At which share of S replaced by Te does the mean nearest-neighbour distance of HfSnSe2S2 (single layer) come to 2.666 Å within 0.009 Å? This was determined from a series of PBE calculations performed with VASP 6.6.1. Runs are available at 0, 25, 50, 75 and 100 % and at no other settings.

The first run, at 75 %, gives 2.711 Å.

Since the first value is above the target and its dependence on the setting is not yet known, a second run at 50 % was made. The result is 2.661 Å.

As this falls within the tolerance, the search stops, having taken two runs in total.